**Which of the crystals that contain rhodium comes closest to the wanted maximum zone-centre phonon frequency without LO shift**

This page tracks a search through 10 crystals that contain rhodium for a maximum zone-centre phonon frequency without LO shift of 178.1 cm⁻¹ within 20.0 cm⁻¹, with each candidate calculated separately in SIESTA at the PBE level.

From previous calculations we already know the volume per atom of each candidate. These values are listed here.

| candidate | volume per atom (Å³) |
|---|---|
| InRh (CsCl type) | 17.25 |
| Al3Rh (P4/mmm) | 15.35 |
| TiRh3 (Cu3Au type) | 14.28 |
| RhO2 (rutile) | 10.66 |
| RhS2 (rutile) | 18.20 |
| TaCoRhRu (Pmmm) | 13.96 |
| YRh (CsCl type) | 20.28 |
| CuRhO2 (R-3m) | 12.10 |
| RhAgO2 (R-3m) | 13.24 |
| RhMo (R-3m) | 14.90 |

Since earlier results for crystals that contain rhodium show that those with a larger volume per atom mostly have a lower maximum zone-centre phonon frequency without LO shift, we let the volume per atom guide which candidate comes next.

Starting with Al3Rh, the maximum zone-centre phonon frequency without LO shift is 310.4 cm⁻¹.

The target lies below this value. The next crystal should have a larger volume per atom, and InRh, at 17.25 Å³, is chosen. Its result is 159.6 cm⁻¹.

With this result the search is complete, as this crystal is the one we set out to find.